### Finding the pressure that gives CdS (zinc blende) a chosen volume per atom

The task: find the pressure at which CdS (zinc blende) has a volume per atom of 24.127 Å³, to within 0.100 Å³. We compute with PBEsol in VASP 6.6.1. The set of possible settings consists of 0, 2, 4 and 8 GPa and nothing in between.

At 4 GPa, the first calculation yields 23.436 Å³. We know that pressure lowers the volume per atom. With the current value too low, this points to 2 GPa, which yields 24.070 Å³. With this run the target 24.127 Å³ is met within the tolerance. The search is complete after two runs.